## Search among crystals that contain selenium for a target density

Search over 13 crystals that contain selenium for a density of 4.67 g/cm³, within 0.08 g/cm³. Method: PBEsol. Program: VASP. One candidate per run.

For every candidate, the mean atomic mass is already known. It is listed below.

| candidate | structure | mean atomic mass (u) |
|---|---|---|
| MgCdTeSe | I2_12_12_1 | 85.82 |
| NaLiTaNbSe6 | R3 | 77.76 |
| BaSe2 | Cmcm | 98.42 |
| AlAgSeS | P-4 | 61.47 |
| Mg2SnSe2O2 | Cm | 51.04 |
| MgZn3Se4 | Pm | 67.04 |
| Y2Se2S | P-6m2 | 73.56 |
| Ag2Se | antifluorite | 98.24 |
| Zn3SeS2 | P31m | 56.54 |
| CaCu2GeSe4 | I-4 | 69.46 |
| Ge5Te3Se2 | R-3m | 90.39 |
| Cu3PSe4 | Pmn2_1 | 67.19 |
| InSn2SbSe5 | Cm | 96.54 |

For crystals that contain selenium, mean atomic mass and density mostly rise together: a higher mean atomic mass, a higher density. This guides which candidate comes next. First candidate: CaCu2GeSe4, with 4.81 g/cm³. The result is above the target. Cu3PSe4 has a lower mean atomic mass (67.19 u) and is tried next. It gives 5.57 g/cm³. The rule of thumb fails for Cu3PSe4. Its result lies further from the target. Other things than the mean atomic mass matter too. Search continues. As the last value lies above the target, Mg2SnSe2O2, with a lower mean atomic mass of 51.04 u, follows. It yields 3.98 g/cm³. A straight line through the last two points meets the target near a mean atomic mass of 58.05 u. Among those left, Zn3SeS2 is nearest with 56.54 u. Its result is 4.63 g/cm³. This is the one that was looked for, with the target of 4.67 g/cm³ met.